Among 10 crystals that contain scandium, we look for a density of 4.382 g/cm³, with a tolerance of 0.100 g/cm³. The density is calculated with r2SCAN in VASP, one crystal after another.

For guidance, the table below gives the known mean atomic mass of each candidate.

```
candidate    structure  mean atomic mass (u)
LaSc3N4          P-43m                    41
Sc3C2F           P-3m1                    30
Sc5Sn3        P6_3/mcm                    73
Sc3Al3Ga2N8         Pm                    29
Sc2AlGaN4         P3m1                    30
KScHf2O6          Amm2                    54
ScAlInN3          Imm2                    38
Sc4Zn2CuIr        R-3m                    71
LaLu2ScS6       Pmn2_1                    73
LaScAu2O4         C2/m                    80
```

Earlier work on crystals that contain scandium shows that their densities mostly grow with their mean atomic masses, so the mean atomic mass of a candidate is a fair guide to its density.

For Sc3C2F, the first candidate, the density is 3.722 g/cm³. Since the value is too low, we move to LaSc3N4, which has a higher mean atomic mass (41 u). The result is 4.229 g/cm³. Too low, so we pick a higher mean atomic mass. For KScHf2O6, with 54 u, we get 6.546 g/cm³. The search ends here without a match. Going by the results so far and the rule that guided the search, the crystal we want should have a mean atomic mass between 41 u and 54 u, but none of the candidates we have not yet tried falls in that range. The closest result was that of LaSc3N4, at 4.229 g/cm³.